Among 13 crystals of four elements, we look for one with a phonon-limited resistivity at 300 K of 24.51 μΩ cm ± 0.90 μΩ cm. Candidates are calculated one by one with PBEsol in the unnamed code.

Known Drude plasma energies of the candidates, from earlier calculations:

| candidate | structure | Drude plasma energy (eV) |
|---|---|---|
| TaWSi2Ge2 | P4mm | 3.9 |
| ZrHfTiN3 | P3m1 | 7.0 |
| InAgAuSn | P3m1 | 7.0 |
| Li2YB2C | I4/mmm | 4.0 |
| In2Cu2SnSb | P-4m2 | 6.6 |
| NbMo2CN2 | P-6m2 | 4.2 |
| AgPdSnSb | P3m1 | 6.3 |
| Ti2NbCN2 | I4/mmm | 6.5 |
| HfTaV2Ge2 | P4mm | 3.6 |
| Al3NiPtRu | P4mm | 5.2 |
| TiTaCN | P3m1 | 4.1 |
| HfTi2CN2 | I4mm | 5.8 |
| Zr2Ti2SiGe | P4mm | 3.5 |

Since earlier results for crystals of four elements mostly pair a higher Drude plasma energy with a lower phonon-limited resistivity at 300 K, the search is guided by the Drude plasma energy.

Ti2NbCN2 is calculated first and gives 17.54 μΩ cm. Too low, so next a crystal with a lower Drude plasma energy: Al3NiPtRu, at 5.2 eV. It gives 11.56 μΩ cm. Here the rule of thumb fails: Al3NiPtRu moved the result away from the target. Drude plasma energy is not the whole story. The search goes on. To raise the result, the next crystal has a lower Drude plasma energy: HfTaV2Ge2, 3.6 eV, giving 25.14 μΩ cm. This matches the target of 24.51 μΩ cm, so this crystal is the one sought. The search ends after three runs.